**Which of the crystals that contain hydrogen has the wanted maximum zone-centre phonon frequency without LO shift**

The question is which of 12 crystals that contain hydrogen has a maximum zone-centre phonon frequency without LO shift of 1673.7 cm⁻¹, within 30.0 cm⁻¹. The maximum zone-centre phonon frequency without LO shift is calculated with PBEsol in VASP, one candidate at a time. For each candidate, the mean nearest-neighbour distance is known from previous calculations:

| candidate | structure | mean nearest-neighbour distance (Å) |
|---|---|---|
| CdHF | half-Heusler | 2.29 |
| K2ZnH4 | I4/mmm | 2.09 |
| K2CaH4 | I4/mmm | 2.34 |
| SrAsH | R3m | 1.95 |
| SrGaGeH | P3m1 | 2.11 |
| MgH2 | Pa-3 | 1.95 |
| Ca2FeH6 | Fm-3m | 1.78 |
| Cu4HN | P-43m | 1.66 |
| Rb2CaH4 | I4/mmm | 2.42 |
| CsRbMnH6 | F-43m | 1.97 |
| CdSnPbH2 | P3m1 | 2.01 |
| CaH2 | Pnma | 2.27 |

Earlier results for crystals that contain hydrogen show that those with a larger mean nearest-neighbour distance mostly have a lower maximum zone-centre phonon frequency without LO shift. I used this to choose the candidates.

The first candidate is Ca2FeH6, with a maximum zone-centre phonon frequency without LO shift of 1735.8 cm⁻¹. Too high. I moved to a larger mean nearest-neighbour distance with SrAsH (1.95 Å), which gives 1868.8 cm⁻¹. Contrary to expectation from mean nearest-neighbour distance, the result for SrAsH lies further from the target. The search continues with another candidate. Since the value is too high, the next choice is K2ZnH4, whose mean nearest-neighbour distance is larger at 2.09 Å. The result is 1052.5 cm⁻¹. A linear estimate through the last two results puts the mean nearest-neighbour distance at about 1.98 Å. The nearest remaining crystal, CsRbMnH6 at 1.97 Å, gives 1692.2 cm⁻¹. This is the crystal in question. The search is finished after four runs.